**Setting the strain along [111] under uniaxial stress to hit a target volume per atom for HgTe (zinc blende)**

The question was which strain along [111] under uniaxial stress brings the volume per atom of HgTe (zinc blende) to 34.787 Å³, give or take 0.020 Å³. I answered it with PBEsol runs in the unnamed plane-wave code. We can only run it at -1, 0, +1 and +2 %.

First I tried 0 %. The result was 34.489 Å³. The value is too low. From physics, stretching a crystal usually gives it more volume. So the next run uses +1 %. The result is 34.633 Å³. A linear estimate from the last two runs puts the target near +2.1 %. I used +2 %, the closest setting available. The result was 34.783 Å³. So +2 % does it, with 34.783 Å³. In total I needed three runs.